## Biaxial strain in the (001) plane as a means to set the volume per atom of SiGe2 (I-4m2)

The target is a volume per atom of 21.98 Å³ ± 0.04 Å³ for SiGe2 (I-4m2). The required biaxial strain in the (001) plane is found from Tersoff runs in LAMMPS. The accessible settings are restricted to -1, 0, +1 and +2 %.

The first run, at +2 %, gives 22.25 Å³. With the value too high, the next step follows from physics: stretching a crystal usually gives it more volume. Hence +1 %, giving 21.98 Å³. This satisfies the tolerance, and the search is complete after two runs.